To find the share of In replaced by Al at which GaInAs2 (Cm) has a lattice parameter b of 4.1400 Å (within 0.0100 Å), I did a series of r2SCAN runs with VASP. The set-up only allows runs at 0, 33.3, 66.7 and 100 %, so I can't check any intermediate values.

At 33.3 %, the starting point, the result was 4.1124 Å.

This falls short of the target. With only one point it is unclear in which direction to move, so the next run was at 0 %, which gave 4.1647 Å.

None of the available settings gets within the tolerance. The target of 4.1400 Å sits between the results for 0 % and 33.3 %, adjacent settings, and the better of them is 0 % with 4.1647 Å. A linear interpolation suggests the target would be reached at about 16 %.